# Finding a target elastic constant C44 among crystals of space group I4_1/a

The runs below search 12 crystals of space group I4_1/a for one whose elastic constant C44 is 9.9 GPa, allowing 0.9 GPa either way. Each run covers one candidate and uses PBEsol in the unnamed code.

The table below lists the formation energy of each candidate, taken from earlier calculations.

```
candidate  formation energy (eV/atom)
BaWO4                          −2.700
MgMoO4                         −2.278
WPbO4                          −1.945
Li4AsH                         −0.534
WPbSe4                         −0.174
Li4PH                          −0.534
HfGeS4                         −0.858
WPbS4                          −0.389
CaWS4                          −0.901
CaWO4                          −2.702
HfGeSe4                        −0.631
NbO2                           −2.615
```

Within crystals of space group I4_1/a, previous results show an opposite trend between the two properties: as the formation energy increases, the elastic constant C44 mostly decreases. The next candidate is chosen with this in mind.

1. The search starts with WPbO4, whose elastic constant C44 turns out to be 23.7 GPa.
2. That is above the target. The next candidate therefore has a higher formation energy: CaWS4, at −0.901 eV/atom, which gives 11.9 GPa.
3. By a linear estimate from the last two results, the target corresponds to a formation energy near −0.724 eV/atom. The closest remaining candidate is HfGeSe4 (−0.631 eV/atom), which yields 22.9 GPa.
4. Against the rule of thumb, the result moved away from the target with HfGeSe4. The formation energy does not account for everything, so the search goes on. To bring the result down, the search picks a crystal with a higher formation energy: WPbSe4 (−0.174 eV/atom). It gives 6.3 GPa.
5. A linear estimate from the last two results places the target near a formation energy of −0.273 eV/atom. The closest remaining candidate is WPbS4, at −0.389 eV/atom. It gives 9.5 GPa.

This crystal meets the target of 9.9 GPa, which ends the search.